Matching a target bulk modulus across crystals that contain barium

Among 13 crystals that contain barium, we look for a bulk modulus of 85.28 GPa, within 4.00 GPa. One candidate at a time, PBEsol calculations in Quantum ESPRESSO give the bulk modulus. Earlier calculations give the mean nearest-neighbour distance for every candidate, as the following table shows.

| candidate | structure | mean nearest-neighbour distance (Å) |
|---|---|---|
| Ba2ZrO4 | I4/mmm | 2.25 |
| BaSrTe2 | P4/mmm | 3.40 |
| BaZn | R-3m | 3.44 |
| BaCa2S3 | P-3m1 | 2.90 |
| Ba4Se3O | Pm-3m | 3.19 |
| BaAgAs | P-6m2 | 2.90 |
| Ba6GeO8 | Fm-3m | 2.36 |
| BaSrZrTiO6 | F-43m | 2.15 |
| Ba2MgSO6 | Fm-3m | 1.97 |
| BaSrCl4 | P4/mmm | 3.04 |
| BaMg2As2 | P-3m1 | 2.82 |
| BaBr2 | Pnma | 3.24 |
| BaCa2Sb2 | P-3m1 | 3.21 |

Among crystals that contain barium, a larger mean nearest-neighbour distance mostly goes with a lower bulk modulus, according to earlier results. This guides which candidate we try.

Our first calculation, for Ba2ZrO4, yields 118.57 GPa. This is too high, so we move to a crystal with a larger mean nearest-neighbour distance: BaMg2As2, with 2.82 Å. It gives 48.96 GPa. From the last two points, a straight line gave about 2.52 Å for the mean nearest-neighbour distance at the target. Ba6GeO8, with 2.36 Å, was nearest among those left and gave 82.71 GPa. This is the crystal we look for, and no further candidates are needed.